This section reports on a search among 15 films that contain magnesium for one with a work function of 5.5 eV, with a tolerance of 0.1 eV. Each candidate is calculated in turn with PBE in the unnamed plane-wave code. The candidates and their mean nearest-neighbour distances, as known from earlier calculations, are summarised below.

```
candidate           crystal structure                     film  mean nearest-neighbour distance (Å)
MgPb(10-10)                      R-3m                    9.3 Å                               3.0467
MgCoCu4O6(100)                      –   8 Å, Mg at the surface                               1.8965
MgZr3Hf2(11-20)                     –  10 Å, Mg at the surface                               3.0835
MgAlAu2(10-10)               P6_3/mmc                    3.8 Å                               2.6875
Mg2Ti2GaTlAg2(110)                  –  10 Å, Ga at the surface                               2.8182
Mg2Sn2As3(11-20)                  R3m                   10.1 Å                               2.6554
LaMg(110)                   CsCl type                   14.0 Å                               3.3895
Mg3Zn4Cu2O9(010)                    –  15 Å, Cu at the surface                               1.9501
Mg2Hf5Al3(11-20)                    –   8 Å, Mg at the surface                               2.9291
MgHgS2(110)                    P4/mmm                   13.6 Å                               2.6514
MgAlIn5(100)                        –  12 Å, Mg at the surface                               3.0668
MgZnO2(100)                      Cmmm                    3.9 Å                               1.9339
MgTiTlAg(110)                   F-43m                    7.2 Å                               2.8527
Mg2Ti2InTlAg2(110)                  –  10 Å, In at the surface                               2.8575
MgIn3(100)                     I4/mmm                    9.2 Å                               3.2319
```

For films that contain magnesium, a larger mean nearest-neighbour distance has mostly been accompanied by a smaller work function in earlier results. This relation is used to direct the search.

1. The search started from Mg2Hf5Al3(11-20), for which the calculated work function is 3.3 eV.
2. The result lies below the target. Accordingly, MgZnO2(100) was selected, whose mean nearest-neighbour distance of 1.9339 Å is smaller. Its calculation yielded 5.5 eV.

The result matches the target of 5.5 eV, so this is the crystal that was looked for.